Volume per atom as a means of setting the band gap of CdSe (zinc blende)

At which volume per atom does the band gap of CdSe (zinc blende) reach 0.66 eV, within 0.03 eV? This was determined by RPBE calculations in the unnamed code. Calculations are available only at 27.784, 28.363, 28.942 and 31.027 Å³.

At 28.942 Å³, the initial calculation yields 0.73 eV.
As the value exceeds the target and the direction is not yet known, the next run is placed at 28.363 Å³. It gives 0.77 eV.
Since the last change was in the wrong direction, 31.027 Å³ is tried instead and yields 0.58 eV.
Between the adjacent settings 28.942 Å³ and 31.027 Å³, the results bracket the target of 0.66 eV, yet both lie outside the tolerance. The best available choice is therefore 28.942 Å³, which gives 0.73 eV. By linear interpolation, the target corresponds to about 29.91 Å³.